The question is at which strain along [001] under uniaxial stress the density of TaWAs2 (Pmm2) reaches 13.046 g/cm³, within 0.005 g/cm³. I answered it with PBEsol calculations in VASP. The available settings for runs are -1.5, -1, -0.5 and 0 %, and no others.

Starting at 0 % gives 12.956 g/cm³. The value so far is too low. Since stretching a crystal usually lowers its density, the next run was -0.5 %, which gave 12.986 g/cm³. A linear estimate through the last two runs gives about -1.50 %. -1.5 % is the nearest setting there, with 13.047 g/cm³. That is within the tolerance of the target, so the search ends here.